# Search over biaxial strain in the (001) plane for a set volume per atom in ZnCu2 (I4/mmm)

We want the biaxial strain in the (001) plane that brings the volume per atom of ZnCu2 (I4/mmm) to 12.64 Å³, give or take 0.01 Å³. Calculations with PBE, run in SIESTA, are used to find it. We can run at -1, 0, +1 and +2 % and at no other settings.

Starting at 0 %, the result is 12.54 Å³. Current result too low. Physically, stretching a crystal usually gives it more volume. That points towards +1 %, which returns 12.60 Å³. Drawing a straight line through the last two points puts the target near +1.7 %. We run the nearest available setting, +2 %, and get 12.64 Å³. This meets the target of 12.64 Å³ to within the tolerance, and the search ends.